**Elastic constant C44 screening across crystals of space group R-3**

Question: which of 11 crystals of space group R-3 has an elastic constant C44 of 79.7 GPa, within 2.0 GPa? The elastic constant C44 is calculated with PBE in VASP, one candidate at a time.

Earlier calculations give the following values of the formation energy for the candidates.

| candidate | formation energy (eV/atom) |
|---|---|
| HfNiO3 | −2.2877 |
| SnPbBi2O6 | −1.2705 |
| Al3GaO6 | −2.7111 |
| TaCd2BiO6 | −1.7148 |
| ZnSiO3 | −2.1303 |
| W3MoO12 | −2.0753 |
| CaSnBi2O6 | −1.7148 |
| La2SnPbO6 | −2.3932 |
| MgGeO3 | −2.1346 |
| ZnGeO3 | −1.5483 |
| Cs2SnH6O6 | −1.3206 |

For crystals of space group R-3, earlier results indicate that the elastic constant C44 is mostly lower when the formation energy is higher. This is used to select candidates. La2SnPbO6 is taken first. Result: 33.0 GPa. Below target, so the next choice is Al3GaO6, with a lower formation energy of −2.7111 eV/atom. It yields 79.6 GPa. With a deviation from 79.7 GPa inside the tolerance, this crystal is the one sought.